This section determines the strain along [110] under uniaxial stress at which SrC2 (I4/mmm) attains a volume per atom of 18.21 Å³, within 0.04 Å³, using PET-OMAD-S calculations carried out in UPET 0.3.1. Calculations are available at -3, -1.5, 0, +1.5 and +3 % and at no other settings.

At 0 %, the starting point, the result is 18.43 Å³.

The value so far is too high. Since stretching a crystal usually gives it more volume, the next setting is -1.5 %, which gives 18.23 Å³.

The search ends here. At -1.5 % the value is 18.23 Å³, close enough to 18.21 Å³, and two runs were made in all.